The aim is to find the strain along [001] under uniaxial stress at which the mean nearest-neighbour distance of ScGeSbSe4 (I-4m2) reaches 2.7572 Å, within 0.0020 Å, using r2SCAN calculations in the unnamed plane-wave code. We can run the calculations at -2.4, -1.2, 0, +1.2 and +2.4 %, and at no other settings.

At -2.4 %, the first result is 2.7218 Å. The value so far is too low. Because stretching a crystal usually moves its atoms apart, the next run uses -1.2 %, which gives 2.7384 Å. Using a straight line through the two latest results gives about +0.2 %, and the run at 0 %, the nearest setting, gives 2.7468 Å.

From the last two runs, a straight line puts the target at about +1.5 %. Closest to that is +1.2 %, with a result of 2.7528 Å. A straight line through the last two runs reaches the target at about +2.1 %. The nearest available setting is +2.4 %, which gives 2.7577 Å. Being within the tolerance, this result concludes the search.